Screening crystals of space group Amm2 for a given formation energy

Among 9 crystals of space group Amm2, one with a formation energy of -1.98 eV/atom, within 0.03 eV/atom, is sought. Calculations use PBEsol in ABINIT, for one candidate at a time. The following table lists the volume per atom of the candidates. All values come from earlier calculations.

| candidate | volume per atom (Å³) |
|---|---|
| ZrSnPb2O6 | 14.03 |
| NaNbO3 | 12.37 |
| NaLiTa2O6 | 12.19 |
| HfTiPb2O6 | 13.22 |
| Sr2ZrPbO6 | 14.74 |
| BaTi2SnO6 | 12.59 |
| Ga4AsP3 | 20.76 |
| Y3BiSeSO4 | 16.98 |
| RbNaTa2O6 | 12.59 |

Among crystals of space group Amm2, earlier results link a larger volume per atom to a higher formation energy in most cases. This guides the search.

For HfTiPb2O6, the first candidate, the formation energy is -2.49 eV/atom. This lies below the target. We therefore try ZrSnPb2O6, whose volume per atom is larger, at 14.03 Å³. Its result is -1.98 eV/atom. This is the crystal that was looked for. The search took two runs.